# Target formation energy in crystals that contain molybdenum

Candidates: 11 crystals that contain molybdenum. Target formation energy −1.83 eV/atom ± 0.08 eV/atom. One calculation per candidate, PBE, GPAW 26.7.0.

Known mean atomic mass for all candidates:

\begin{tabular}{lrr}
\hline
candidate & structure & mean atomic mass (u) \\
\hline
GaMoSi & P3\_212 & 64.6 \\
HfTaMo2Si4 & Pmmm & 83.0 \\
Fe3Mo3Sn2 & P-6m2 & 86.6 \\
WMo3N2 & Imm2 & 83.3 \\
NbRuMo2O10 & P4mm & 39.0 \\
TaCo2Mo & Cmmm & 98.7 \\
Mo2GeC & P-4m2 & 69.1 \\
WMo6C7 & Cm & 60.3 \\
PtMoSi & half-Heusler & 106.4 \\
MoTeO6 & P4mm & 39.9 \\
NbCoMo2O10 & P4mm & 36.0 \\
\hline
\end{tabular}

For crystals that contain molybdenum, earlier results give a trend: where the mean atomic mass is higher, the formation energy is mostly higher. The choice of candidates follows this. Start with TaCo2Mo: −0.04 eV/atom. Above target. The next candidate, MoTeO6, has a lower mean atomic mass of 39.9 u and returns −1.31 eV/atom. Too high, so the search moves to a lower mean atomic mass. NbCoMo2O10, with 36.0 u, gives −1.88 eV/atom. Accepted as the crystal looked for. Total: three runs.